### The pressure at which LiICl2 (R-3m) reaches a target minimum direct gap

We look for the pressure that brings the minimum direct gap of LiICl2 (R-3m) to 1.88 eV within 0.01 eV, calculating with PBE+D3(BJ) in VASP. The possible settings for a run are limited to 0, 1.5, 3 and 4.5 GPa, so the answer has to be found among these values.

We begin at 0 GPa, which yields 2.00 eV.

The value obtained at the extreme setting used first is too high. This leaves only the settings on one side to be examined, beginning with 3 GPa, for which the calculation gives 1.81 eV.

A linear estimate from the last two points puts the target near 1.9 GPa, so the run is made at 1.5 GPa, the closest setting available, and gives 1.88 eV.

This value satisfies the tolerance, so the protocol stops at this point.